# Tuning of the density of MnAl (CsCl type) by biaxial strain in the (110) plane

At which biaxial strain in the (110) plane does the density of MnAl (CsCl type) come to 4.835 g/cm³, within 0.006 g/cm³? This is answered by r2SCAN calculations carried out in the unnamed plane-wave code. Calculations can be carried out only at -0.5, 0, +0.5 and +1 %.

The first run, at 0 %, gives 4.910 g/cm³. It is known that stretching a crystal usually lowers its density. With the current value too high, +0.5 % was therefore chosen next, and 4.871 g/cm³ was obtained. A linear estimate from the last two runs puts the target near +0.96 %. At +1 %, the closest setting available, 4.832 g/cm³ is obtained. This result lies within the tolerance of the target value, so no further runs were made.